We want the minimum direct gap of BeO (P4_2/mnm) at 5.139 eV, within 0.020 eV, and need the thickness of a film with (110) faces that gets us there. Method: PBE, program: VASP 6.6.1. The structures used here were relaxed with PBEsol first. The available settings are limited to 4.9, 8.2, 11.4 and 14.7 Å, and the answer must be sought among these.

The first run, at 8.2 Å, gives 5.351 eV. Too high so far. To see which direction helps, a second run at 11.4 Å: 5.454 eV.

The last step went the wrong way, so next is 4.9 Å, on the other side. It gives 5.128 eV. Close enough to 5.139 eV, so we're done.